Task: find the biaxial strain in the (10-10) plane at which the density of Hg2TeSe (R3m) reaches 7.77 g/cm³ within 0.01 g/cm³, using PBEsol calculations in the unnamed code. Runs are possible only at 0, +1, +2 and +3 %.

First, at 0 %, the result is 7.97 g/cm³.

Stretching a crystal usually lowers its density. With the value too high, the search moves to +2 %, which gives 7.84 g/cm³.

The last two runs, joined by a straight line, point to about +3.1 %. At +3 %, the closest available, the result is 7.77 g/cm³.

The target of 7.77 g/cm³ is met within the tolerance, and the search stops here.